### Biaxial strain in the (100) plane as a handle on the minimum direct gap of PtS (P4_2/mmc)

So, for PtS (P4_2/mmc), we're looking for the biaxial strain in the (100) plane where the minimum direct gap comes out at 0.43 eV, within 0.02 eV. Each run is a PBE calculation in FLEUR. Before any of these calculations, the crystal structures had been relaxed with PBEsol, which is another method. Before guessing, remember that the setting can only be 0, +0.5, +1 and +1.5 %, because those are the runs we are able to do.

At 0 %, the first calculation comes out at 0.55 eV. Look at where we started: an end of the range, and the value was already too high. Only one direction is left, so we go to +0.5 %, which gives 0.48 eV. A straight line through the last two runs hits the target at about +0.86 %. The nearest available setting is +1 %, and there we get 0.40 eV. Between +0.5 % and +1 % the result crosses 0.43 eV, but those are neighbouring settings and neither lands within the tolerance. We stop here. The best we have is +1 %, giving 0.40 eV, and a linear estimate puts the crossing at about +0.81 %.